At what share of Co replaced by Rh does AlCo (CsCl type) reach a lattice parameter c of 4.89 Å, to within 0.01 Å? I run PBEsol calculations in VASP 6.6.1 to answer that. The available runs cover 0, 33.3, 66.7 and 100 %, with nothing in between.

My first run is at 33.3 %. It gives 5.00 Å.

The value is too high. With only one run I cannot tell the direction, so I try 100 % next and get 5.15 Å.

Wrong direction, so 0 %, on the other side, is next. It gives 4.89 Å.

That result is close enough to 4.89 Å, and the search ends after three runs.